**Finding the biaxial strain in the (0001) plane that gives SiGeC (P-3m1) a target mean nearest-neighbour distance**

For SiGeC (P-3m1), the biaxial strain in the (0001) plane is varied until the mean nearest-neighbour distance reaches 1.9129 Å within 0.0020 Å. Each run is a rev-vdW-DF2 calculation in VASP. The data set covers -3.6, -2.4, -1.2 and 0 % and no intermediate settings.

The search opens with a run at 0 %, which gives 1.9254 Å. It is known that stretching a crystal usually moves its atoms apart. With the current value too high, the next setting is -1.2 %, and it gives 1.9135 Å. This is within the tolerance, so the search ends here.